We wanted to find the share of Ge replaced by Si at which Ti2WGe6 (C222) had a volume per atom of 14.9 Å³, give or take 0.1 Å³. For that we ran r2SCAN in GPAW. Only the settings 0, 33.3, 50, 83.3 and 100 % are admissible for the calculations.

Our first try was at 0 %, which came out at 15.4 Å³. That first run, at the outermost setting, gave a value that was too high. Nothing lay past it, so we went the other way to 33.3 %, and the result was 14.9 Å³. So we had hit the target within the tolerance and stopped.